Using PBE in VASP 6.6.1, the pressure was adjusted from run to run to bring the lattice parameter a of W2MoO9 (P4/mmm) to 3.801 Å, within 0.003 Å. The available settings are limited to 0, 2.5, 5, 7.5 and 10 GPa.

A first calculation at 0 GPa returns 3.830 Å. The value so far is too high. Since pressure usually shortens the lattice parameters, the next run used 5 GPa, which gave 3.803 Å. The result falls within the tolerance, which completes the search.